**Searching crystals of space group P4/mmm that contain platinum for a chosen density**

This entry searches 8 crystals of space group P4/mmm that contain platinum for a density of 11.24 g/cm³. A deviation of 0.20 g/cm³ is accepted. Each candidate is calculated in turn with PBE in VASP. Already known for all candidates is the mean atomic mass. It appears in the table.

| candidate | mean atomic mass (u) |
|---|---|
| MnNi6Pt | 75.27 |
| Fe5Co3Pt2 | 84.62 |
| AlPt5P | 147.62 |
| NiPt2Ru | 137.48 |
| GaPt5P | 153.73 |
| TaNbPt6 | 180.54 |
| InPt6Sb | 175.88 |
| InPt5P | 160.17 |

For crystals of space group P4/mmm that contain platinum, the mean atomic mass and the density tend to rise together. A higher mean atomic mass usually means a higher density. The search uses this pattern.

For InPt5P, the first candidate, the density is 16.48 g/cm³. The target is lower. Hence MnNi6Pt is tried, whose mean atomic mass is lower at 75.27 u. Its value is 10.59 g/cm³. The last two results, joined by a straight line, suggest a mean atomic mass of about 84.64 u. Among those left, Fe5Co3Pt2 (84.62 u) is closest, and it gives 11.23 g/cm³. This crystal meets the target of 11.24 g/cm³. The search ends here.